Finding the biaxial strain in the (001) plane at which Cs2GeSnBr3Cl3 (Pmmm) reaches a target volume per atom

To locate the biaxial strain in the (001) plane at which Cs2GeSnBr3Cl3 (Pmmm) attains a volume per atom of 31.5 Å³ within 0.2 Å³, we performed PBEsol calculations in GPAW at several settings. Within the present set of calculations, the setting can take only the values -3, -1.5, 0, +1.5 and +3 %, and values in between are not accessible.

Starting at -1.5 %, we obtain 32.2 Å³. As the current result is too high and stretching a crystal usually gives it more volume, the search continues on the side this indicates, with -3 %. That run gives 31.4 Å³. The result therefore agrees with the target of 31.5 Å³ within the tolerance, and no further runs are needed.